## Screening crystals that contain tin for a target formation energy

Among 13 crystals that contain tin, we look for one with a formation energy of 0.135 eV/atom within 0.030 eV/atom, calculating candidates one at a time with PET-MAD-S 1.6 in UPET. Values of mean nearest-neighbour distance for all candidates, taken from earlier calculations, are as follows.

```
candidate   structure  mean nearest-neighbour distance (Å)
SnPb3S4          C2/m                               2.9482
Si7Sn5             Cm                               2.4729
Ge3SnSe4         Pmmm                               2.8330
AuSn             R-3m                               2.8604
SiSnC3            R3m                               1.8554
SnP         rock salt                               2.7750
K2SnBr6         Fm-3m                               2.8660
SnPb2Se3        P-3m1                               3.0600
Si5Sn3            R3m                               2.4474
AlMo6Sn          Pm-3                               2.5268
Ag2SnSeS2      Cmc2_1                               2.4650
GeSnSb4Se8         Cm                               2.6200
RuSn2          I4/mcm                               2.7851
```

Earlier results for crystals that contain tin show that those with a larger mean nearest-neighbour distance mostly have a lower formation energy, which guides the choice.

First, K2SnBr6 is calculated, giving −1.482 eV/atom. Too low. The next candidate has a smaller mean nearest-neighbour distance: Si5Sn3, at 2.4474 Å, gives 0.148 eV/atom. This crystal matches the target of 0.135 eV/atom within tolerance and is the one sought, found after two runs.